Calculations with PBEsol in the unnamed code are used to find the pressure that brings the mean nearest-neighbour distance of HfN (rock salt) to 2.237 Å, within 0.002 Å. Calculations can be done at 0, 5, 10 and 20 GPa and at no other setting.

At 0 GPa, the first run gives 2.251 Å. It is known that pressure usually brings the atoms closer together. With the current value too high, the search continues at 10 GPa, which yields 2.226 Å. A straight line through the two latest results crosses the target near 5.6 GPa. The closest available setting is 5 GPa, and it yields 2.238 Å. The result lies close enough to 2.237 Å, so the search stops after three runs.